The question was at which share of Ta replaced by Nb the mean nearest-neighbour distance of TaVN2 (P-6) would reach 1.994 Å, within 0.001 Å. Calculations with PET-OMat-S in UPET 0.3.1 were used to answer it. Calculations could be performed at 0, 33.3, 66.7 and 100 %, and at these settings alone.

Starting at 33.3 %, the calculation gave 1.999 Å. As the result lay above the target and the direction was not yet known, a second run was made at 100 %. This gave 1.991 Å.

By a linear estimate through the last two points, the target lay at about 75 %. At 66.7 %, the nearest setting that could be used, the result was 1.994 Å. The result was therefore close enough to the target of 1.994 Å, and no further runs were made.